The question addressed here is at which share of Ag replaced by Na the band gap of AgCl (rock salt) reaches 0.95 eV, within 0.07 eV, and calculations with VASP at the PBEsol level are used to answer it. It should be kept in mind that the available settings are limited to 0, 25, 50 and 100 %.

The search begins at 100 %, where the result is 5.02 eV.

A value that is too high at the very end of the range leaves only the settings on one side to be tried, and the search accordingly moved to 25 %, where the result was 0.90 eV.

This lies within the tolerance, and the search ended there.